Calculations with rVV10 in Quantum ESPRESSO seek the strain along [0001] under uniaxial stress at which the transverse strain of Zn2SiGeSe6 (R3) equals 0.076 %, within 0.010 %. Runs can be made at -1.5, -0.75, +0.75 and +1.5 % only.

The first run is made at +0.75 %. The result is −0.072 %.

The last result was too low. In general, a crystal that is stretched in one direction usually shrinks across it. This led to −0.75 % as the next setting, with a result of 0.076 %. The value is within the tolerance of the target, so the search stopped.